At which biaxial strain in the (001) plane does the volume per atom of Si2Ge3Sn (I-4m2) reach 24.1 Å³, within 0.1 Å³? We answer this with PBEsol calculations in GPAW 26.7.0. The choice is restricted to the settings 0, +1, +2 and +3 %, since runs are possible at these values only.

Our first run is at 0 % and gives 23.6 Å³.

It is well established that stretching a crystal usually gives it more volume. With the current value too low, the sensible next choice is +2 %, and it yields 24.1 Å³. This is close enough to the target of 24.1 Å³, within the tolerance, and the search ends after two runs.